Which of the films that contain manganese has the desired net spin moment per atom?

The task is to find, among 14 films that contain manganese, a crystal with a net spin moment per atom of 1.14 μB, give or take 0.04 μB. Calculations with LDA, carried out in FLEUR MaX-R8.1, are made for one candidate after another. It should be kept in mind that the geometries come from a prior relaxation with PBEsol.

Before the search begins, it helps to recall the density of states near the Fermi level of each candidate, which earlier calculations have already provided. These values are given in the following table.

| candidate | crystal structure | film | DOS within 0.2 eV of the Fermi level (states/eV per atom) |
|---|---|---|---|
| MnSb(10-10) | – | 10 Å, Sb at the surface | 0.99 |
| MnZn(110) | CsCl type | 6.2 Å | 0.94 |
| MnAlGe(001) | P4/nmm | 17.5 Å | 0.69 |
| MnPt3(111) | Cu3Au type | 20.1 Å | 0.96 |
| MnAl2Fe(110) | P4/mmm | 8.1 Å | 1.00 |
| MnCo(110) | CsCl type | 9.9 Å | 1.30 |
| MnNi3(111) | Cu3Au type | 8.1 Å | 1.53 |
| MnGaNi2(100) | I4/mmm | 7.5 Å | 0.76 |
| Mn2CdSi(110) | P4/mmm | 7.7 Å | 0.75 |
| MnFe(110) | CsCl type | 5.9 Å | 1.74 |
| Mn3BiSb2(10-10) | – | 10 Å, Bi at the surface | 0.94 |
| MnCoGe2(100) | C2/m | 5.5 Å | 0.77 |
| Mn6Fe9Pt5(111) | – | 11 Å, Mn at the surface | 1.90 |
| MnFePt2(110) | – | 8 Å, Mn at the surface | 0.99 |

In earlier results for films that contain manganese, a higher density of states near the Fermi level has mostly been accompanied by a larger net spin moment per atom. We use this trend to decide which of the candidates to examine. For the first candidate, MnAlGe(001), the net spin moment per atom is found to be 0.61 μB. Since the value lies below the target, we turn to a crystal with a higher density of states near the Fermi level, namely MnCo(110) with 1.30 states/eV per atom, and obtain 1.87 μB. Since the value lies above the target, we turn to a crystal with a lower density of states near the Fermi level, namely Mn2CdSi(110) with 0.75 states/eV per atom, and obtain 1.17 μB. This crystal is therefore the one the search was looking for.